Pressure needed to reach a target lattice parameter b in Si2GeSnC2 (Imm2)

Using LAK in VASP, we determine at which pressure the lattice parameter b of Si2GeSnC2 (Imm2) comes to 3.54 Å, within 0.01 Å. For this question, results exist at 0, 3, 6 and 9 GPa only.

The search starts at 3 GPa, and the value there is 3.57 Å. Because pressure usually shortens the lattice parameters, a result that is too high tells us which side to search on. The next run uses 9 GPa and gives 3.52 Å. From the last two runs, a linear estimate places the target at roughly 6.6 GPa. The next run is at 6 GPa, the closest available setting, and yields 3.54 Å. This meets the target within the tolerance, and the search stops after three runs.